The question to be answered is at which pressure the mean nearest-neighbour distance of AlAgTe2 (I-42d) reaches 2.6606 Å, within 0.0050 Å. It is answered by calculations with r2SCAN in VASP 6.6.1. Only a limited set of settings is available for the calculations, namely 0, 1.5, 3 and 4.5 GPa.

The search is begun at 3 GPa, where 2.6289 Å is found. The next setting is fixed by the observation that pressure usually brings the atoms closer together. As the present value is too low, the run is made at 1.5 GPa. It gives 2.6503 Å.

As the previous step was correct in direction but short of the target, the next run is made at 0 GPa, giving 2.6745 Å. The target 2.6606 Å lies between the results for the neighbouring settings 0 GPa and 1.5 GPa, but neither result falls within the tolerance. The closest is obtained with 1.5 GPa, namely 2.6503 Å. A straight line between the two results reaches the target at about 0.9 GPa.